### Finding the biaxial strain in the (0001) plane at which TiNbAlC (P-6m2) has a given density

Exercise: at which biaxial strain in the (0001) plane does the density of TiNbAlC (P-6m2) reach 5.37 g/cm³, within 0.01 g/cm³? We answer this with calculations using LDA in VASP 6.6.1. Only the following settings can be computed: -0.8, 0, +0.8 and +1.6 %.

First, a run at 0 %. This gives 5.46 g/cm³. The value so far is too high. We know that stretching a crystal usually lowers its density. So the next setting is +0.8 %, on the side this points to. It gives 5.41 g/cm³. A linear estimate from the last two runs gives about +1.44 %. The nearest available setting is +1.6 %. There we get 5.35 g/cm³. The settings +0.8 % and +1.6 % are neighbours. The target 5.37 g/cm³ lies between their results, but neither result is within the tolerance. The closest is +1.6 %, with 5.35 g/cm³. A straight line between the two results reaches the target at about +1.33 %.

The table below lists all runs described above, in the order in which they were made.

```
strain (%)  density (g/cm³)
0                      5.46
0.8                    5.41
1.6                    5.35
```